# Finding a crystal with a wanted band gap among crystals that contain yttrium

Among 8 crystals that contain yttrium, we want one with a band gap of 1.3 eV, accepting a deviation of up to 0.2 eV. The candidates are run one by one with r2SCAN+D3(BJ)-ATM in the unnamed plane-wave code. We did not relax the structures with the same method. They had been relaxed with r2SCAN before these calculations. To guide the choice, the table gives the mean atomic mass of every candidate, which we already have.

```
candidate	mean atomic mass (u)
Y2O3 (P-3m1)	45
Li2YSbSe4 (P2/m)	68
YTaO4 (C2/c)	56
Li2YSbTe2Se2 (P2/m)	80
Y4InAgHg2 (R-3m)	122
LuYO3 (C2/m)	62
Li2YSbTe4 (P2/m)	92
LaYO3 (R32)	55
```

Within crystals that contain yttrium, earlier results link a higher mean atomic mass to a smaller band gap in most cases. This relation shapes the choice of candidates.

The search begins with Li2YSbTe2Se2, with a band gap of 0.9 eV. Since the value is too low, we picked Li2YSbSe4, which has a lower mean atomic mass of 68 u. The result is 1.4 eV. This crystal meets the target within the tolerance, so no further candidates were needed after two runs.